**Which shear strain ε_xy brings BAs (zinc blende) to the target shortest interatomic distance?**

Here we search for the shear strain ε_xy at which the shortest interatomic distance of BAs (zinc blende) equals 2.072 Å to within 0.001 Å, using PBE in the unnamed plane-wave code. The settings we can compute are limited to 0, +0.29, +0.57, +0.86, +1.14, +1.43, +1.71 and +2 %.

To begin with, we calculate at 0 % and get 2.082 Å. A first run at the outermost setting gave a value that was too high. The only way to go from there is toward the other end, so we tried +0.57 % next and got 2.077 Å. A straight line through the last two runs reaches the target at about +1.14 %. The nearest available setting is +1.14 %, which gives 2.072 Å. This meets the target of 2.072 Å within the tolerance, so no further runs are needed.